We are looking for a crystal among 9 crystals of four elements whose formation energy is -2.6458 eV/atom, give or take 0.1000 eV/atom. Each candidate is calculated separately with PBE in VASP 6.6.1. Each candidate comes with a known mean atomic mass, listed below.

```
candidate,mean atomic mass (u)
Ti2Pt2SeS7 (Cm),65.77
In6Sb3As2P (P3m1),102.92
CaHfMoO6 (F-43m),45.61
Ba3Li2Ni2Sn8 (C2/m),99.53
BaSrGe2S6 (P-6m2),56.26
PrCr2GaC (Cmcm),65.33
AlIn4As4P (I4mm),81.69
CaTi2SnO6 (P4/mmm),35.05
TiAl2GaSb4 (P-4m2),82.32
```

For crystals of four elements, earlier results suggest that the mean atomic mass and the formation energy rise together: a higher mean atomic mass mostly means a higher formation energy. The choice of candidate follows this rule.

1. The search begins with TiAl2GaSb4. Its formation energy is -0.0323 eV/atom.
2. That is too high, so we move to a crystal with a lower mean atomic mass: CaTi2SnO6, at 35.05 u. It gives -2.6557 eV/atom.

This is the crystal we were looking for, so the search stops here.